Screening crystals of space group P3m1 for a target longitudinal speed of sound

The search covers 10 crystals of space group P3m1 for a longitudinal speed of sound of 4.089 km/s ± 0.100 km/s. Each candidate is calculated separately with SevenNet-0 in SevenNet.

Candidates and their mean atomic mass, known beforehand:

| candidate | mean atomic mass (u) |
|---|---|
| Cd6TeSeS4 | 84.11 |
| AlInSbAs | 84.62 |
| AlGaB2N4 | 21.79 |
| MgZnSeS | 50.18 |
| ScGaIn4N6 | 54.83 |
| Mg3CdO4 | 31.17 |
| Al2In4Sb5As | 99.75 |
| GaInAsN | 68.37 |
| CoNiPt | 104.24 |
| Al3Sb2As | 66.56 |

Among crystals of space group P3m1, a higher mean atomic mass has mostly gone with a lower longitudinal speed of sound in earlier results. The search uses this to choose candidates.

The search starts with Al3Sb2As: longitudinal speed of sound is 4.513 km/s.

The result is above target. Next is GaInAsN, with a higher mean atomic mass of 68.37 u, giving 4.116 km/s.

With this result inside the tolerance, this crystal is the answer. The search ends.